This section finds the biaxial strain in the (001) plane that gives ZrHfPb2O6 (Pmm2) a mean nearest-neighbour distance of 2.155 Å. The tolerance is 0.002 Å. MACE-MPA-0 calculations in MACE are used. Only the settings -2, -1, 0, +1 and +2 % can be used.

A first calculation at −2 % yields 2.133 Å. The last result is too low, and stretching a crystal usually moves its atoms apart. The next setting is 0 %. It yields 2.154 Å. This value is within the tolerance of the target. The search took two runs in total.